I look for an effective hole mass of 0.7 mₑ, within 0.1 mₑ, among 9 crystals of four elements. The calculations are done with optB88-vdW in SIESTA, one crystal at a time. For the structures I relied on a prior relaxation with PBE, a separate method from the one behind these numbers.

For each candidate the band gap is already available from earlier calculations. I list them here.

\begin{tabular}{lrr}
\hline
candidate & structure & band gap (eV) \\
\hline
AlGa2In3P6 & Pm & 1.006 \\
Ga2BAsN4 & Pm & 0.484 \\
Al5In2BN8 & P3m1 & 1.073 \\
AlGaIn4P6 & Pm & 0.849 \\
NaLiTa2O6 & R3 & 3.272 \\
SiGe2SnO8 & Pm & 1.188 \\
AlGa3In2P6 & Pm & 1.073 \\
BaSrTi2O6 & R3m & 2.364 \\
AlGaInP3 & Imm2 & 1.419 \\
\hline
\end{tabular}

Within crystals of four elements, earlier results point to a trend: the band gap and the effective hole mass mostly increase together. I choose the next candidate with this in mind.

I start with SiGe2SnO8, whose effective hole mass comes out at 1.5 mₑ.

The result is too high. The next candidate should have a smaller band gap, so I take AlGaIn4P6, with 0.849 eV, and obtain 0.2 mₑ.

A straight line through the last two results puts the target at a band gap of about 0.979 eV. Of the crystals left, AlGa2In3P6 comes nearest, at 1.006 eV, and it gives 0.2 mₑ.

Since the value lies below the target, I choose a crystal with a larger band gap. This is Al5In2BN8 (1.073 eV), which gives 0.7 mₑ.

The result lies within the tolerance of the target, which makes this the crystal I wanted.